This page tracks a search for the biaxial strain in the (0001) plane that brings the density of AlInAsP (R3m) to 4.09 g/cm³ within 0.01 g/cm³, with each run done in VASP at the PBEsol level. Because runs can only be done at 0, +1, +2 and +3 %, the question has to be settled at one of these settings.

The search begins at +2 %, where the value is 4.15 g/cm³.

Our current value is too high. Physics points the way here: stretching a crystal usually lowers its density. Following that, we moved to +3 % and obtained 4.09 g/cm³.

This meets the tolerance, and the search is finished.